Finding the share of Cs replaced by Rb that gives Cs2BrCl (P4/mmm) a target mean nearest-neighbour distance

For Cs2BrCl (P4/mmm), the mean nearest-neighbour distance should come to 3.45 Å, within 0.01 Å. Calculations with PBE+D3 in CP2K 2026.2 determine the share of Cs replaced by Rb needed. Calculations are available only at the following settings: 0, 25, 50, 75 and 100 %.

The search begins at 75 %, with a result of 3.47 Å. The value is above the target, but the direction is not yet known, so we try 25 %. This gives 3.56 Å. Since the last step led away from the target, we turn to 100 % and obtain 3.45 Å. The result is close enough to the target of 3.45 Å, and the search stops here.